This entry searches for the biaxial strain in the (0001) plane at which the volume per atom of MgCdTe2 (R3m) is 34.0 Å³, allowing 0.1 Å³. PBEsol calculations in VASP 6.6.1 supply the values. The calculations can be set up at -0.75, 0, +0.75 and +1.5 %, and at no other settings.

At 0 % the result is 33.8 Å³. The value so far is too low. Since stretching a crystal usually gives it more volume, the next run moves to +0.75 %, which gives 34.1 Å³. This meets the target of 34.0 Å³ within the tolerance, which ends the search.